## Search over biaxial strain in the (100) plane for a wanted mean nearest-neighbour distance of Ca2FeSbO6 (P2_1/m)

Using MACE 0.3.16 with MACE-MPA-0, the search determines the biaxial strain in the (100) plane at which the mean nearest-neighbour distance of Ca2FeSbO6 (P2_1/m) equals 2.0927 Å, within a tolerance of 0.0020 Å. No runs can be made between the listed settings, which are 0, +1.5, +3 and +4.5 %.

At 0 %, the starting point, the result is 2.0717 Å.

It is known that stretching a crystal usually moves its atoms apart. With the value so far too low, the workflow continues on the side this indicates and calculates +1.5 %, which yields 2.0822 Å.

A linear estimate based on the last two runs gives about +3.0 %, and the run at the nearest available setting, +3 %, results in 2.0927 Å.

Since the result falls inside the tolerance, the search is complete after three runs.

Each run mentioned above appears in the table below, listed in the order of execution.

| strain (%) | mean nearest-neighbour distance (Å) |
|---|---|
| 0 | 2.0717 |
| 1.5 | 2.0822 |
| 3 | 2.0927 |